In-plane stress of Cd2Hg2SeS3 (P3m1) as a function of biaxial strain in the (10-10) plane

Calculations with PET-OMat-S in UPET 0.3.1 locate the biaxial strain in the (10-10) plane that brings the in-plane stress of Cd2Hg2SeS3 (P3m1) to 0.636 GPa, within 0.100 GPa. Values exist only at -2, -1, +1 and +2 %, with no intermediate settings.

Run one, at -1 %, gives -0.709 GPa. The result is too low, and because more stretching needs more tensile stress, the correction points toward +2 %. The run there gives 1.394 GPa. By a straight line through the two latest runs, the target lies at about +0.9 %, so +1 % is next, giving 0.703 GPa. This meets the target within the tolerance and concludes the search.

The following table lists all runs in chronological order.

| strain (%) | in-plane stress (GPa) |
|---|---|
| -1 | -0.709 |
| 2 | 1.394 |
| 1 | 0.703 |